Matching a set band gap: survey of crystals of three elements

This memo sets out a search among 14 crystals of three elements for a band gap of 1.2 eV within 0.1 eV, calculating one candidate at a time with WC in Elk. Structural relaxation was carried out separately, with LDA, prior to these calculations.

Known values of mean atomic mass for the candidates are as follows.

<table>
<tr><th>candidate</th><th>structure</th><th>mean atomic mass (u)</th></tr>
<tr><td>PbTiO3</td><td>P4mm</td><td>60.6</td></tr>
<tr><td>Hg2SeS</td><td>R-3m</td><td>128.1</td></tr>
<tr><td>CoNiSi4</td><td>R-3m</td><td>38.3</td></tr>
<tr><td>MgHfO3</td><td>P4mm</td><td>50.2</td></tr>
<tr><td>ZnCd3Te4</td><td>P-43m</td><td>114.1</td></tr>
<tr><td>ScAlN2</td><td>P-6m2</td><td>25.0</td></tr>
<tr><td>Al3Sb2As</td><td>Imm2</td><td>66.6</td></tr>
<tr><td>RbAgF3</td><td>cubic perovskite</td><td>50.1</td></tr>
<tr><td>ZnHgSe2</td><td>P-4m2</td><td>106.0</td></tr>
<tr><td>BaTiO3</td><td>P4mm</td><td>46.6</td></tr>
<tr><td>K2SiF6</td><td>Fm-3m</td><td>24.5</td></tr>
<tr><td>MgTiO3</td><td>P4mm</td><td>24.0</td></tr>
<tr><td>SnPbO3</td><td>Amm2</td><td>74.8</td></tr>
<tr><td>SrTiO3</td><td>cubic perovskite</td><td>36.7</td></tr>
</table>

Past results for crystals of three elements suggest that a higher mean atomic mass mostly means a smaller band gap, and this is used to guide the search. Starting with Hg2SeS, the band gap comes out at 0.0 eV. Next comes ZnHgSe2, chosen for its lower mean atomic mass of 106.0 u because the last result was too low, and it yields 0.0 eV. The value falls short of the target. We therefore moved to Al3Sb2As, whose mean atomic mass is lower at 66.6 u, and obtained 0.9 eV. From the last two results, a linear estimate puts the target at a mean atomic mass of roughly 53.5 u. Among those left, MgHfO3 is nearest with 50.2 u. It yielded 2.0 eV. The last two results, joined by a straight line, point to a mean atomic mass of about 62.1 u. PbTiO3, with 60.6 u, is the closest remaining candidate and gives 1.6 eV. Search closed after five runs. On the results to date and the rule used to guide the search, the required crystal should have a mean atomic mass between 60.6 u and 66.6 u. None of the candidates not yet tried falls within that range. The nearest result was that of Al3Sb2As, at 0.9 eV.